Among 11 crystals of two elements, which one comes to an electronic permittivity of 3.3, within 0.2? To find out, LDA calculations are run in Quantum ESPRESSO, one crystal at a time.

The band gap of each candidate is known from earlier calculations:

| candidate | structure | band gap (eV) |
|---|---|---|
| MoSe2 | P6_3/mmc | 0.70 |
| MgSe | rock salt | 1.70 |
| CdF2 | fluorite | 2.91 |
| HfO2 | P4_2/mnm | 3.97 |
| BaSe | rock salt | 1.70 |
| MgC2 | rutile | 2.25 |
| MgTe | zinc blende | 2.38 |
| BeO | P4_2/mnm | 7.52 |
| GaN | rock salt | 0.56 |
| GeF2 | fluorite | 3.67 |
| MgS | rock salt | 2.65 |

Among crystals of two elements, a larger band gap has mostly gone with a lower electronic permittivity in earlier results. The search uses this to pick candidates. The search begins with MgSe, whose electronic permittivity is 6.7. Since the value lies above the target, we take HfO2, whose band gap is larger at 3.97 eV. Its result is 4.6. The result is too high. We move to a crystal with a larger band gap, BeO (7.52 eV), which gives 3.0. No crystal was found. Over three runs, the results narrowed the expected band gap to the range from 3.97 eV to 7.52 eV, and the rule used for the search points to the same range. None of the remaining candidates has a band gap there. BeO came closest, with 3.0.